A survey of crystals that contain oxygen for a chosen shear modulus

Out of 8 crystals that contain oxygen, we look for a crystal whose shear modulus comes to 62.4 GPa, allowing 1.0 GPa. Its shear modulus is computed candidate by candidate with MACE-MPA-0 in MACE. Earlier calculations give the volume per atom of each candidate, and these values are listed in the table below.

<table>
<tr><th>candidate</th><th>structure</th><th>volume per atom (Å³)</th></tr>
<tr><td>TiNbV2O8</td><td>P2/m</td><td>11.115</td></tr>
<tr><td>Cr2CoAuO4</td><td>C2/m</td><td>12.233</td></tr>
<tr><td>Si3SnO8</td><td>Immm</td><td>9.204</td></tr>
<tr><td>HfTiSi6O16</td><td>C2</td><td>16.958</td></tr>
<tr><td>CaZrSeO2</td><td>P4/mmm</td><td>19.102</td></tr>
<tr><td>TaNbO4</td><td>P-42_1m</td><td>12.117</td></tr>
<tr><td>Ba2CaWO6</td><td>Fm-3m</td><td>15.474</td></tr>
<tr><td>MgTiCu2O4</td><td>C2/m</td><td>11.668</td></tr>
</table>

Since earlier results for crystals that contain oxygen show that a larger volume per atom mostly goes with a lower shear modulus, the volume per atom of each candidate serves as a guide in choosing which one to try.

1. We start with Cr2CoAuO4, for which the calculation gives 43.5 GPa.
2. Being below the target, the result points toward a smaller volume per atom, so we calculate TiNbV2O8 (11.115 Å³) and find 62.7 GPa.

With that, the search is over, since this crystal matches the target within the tolerance after two runs.